At what biaxial strain in the (001) plane does the volume per atom of NiGe (Pnma) reach 13.20 Å³, within 0.01 Å³? We answer this with calculations using PET-OMAD-S in UPET. Only the following settings are available for runs: -1, 0, +1 and +2 %.

A first calculation at +2 % yields 13.29 Å³.

Our current result is too high. We know that stretching a crystal usually gives it more volume, and this tells us to move to +1 %. There the value is 13.20 Å³. That is within the tolerance, and the search is complete.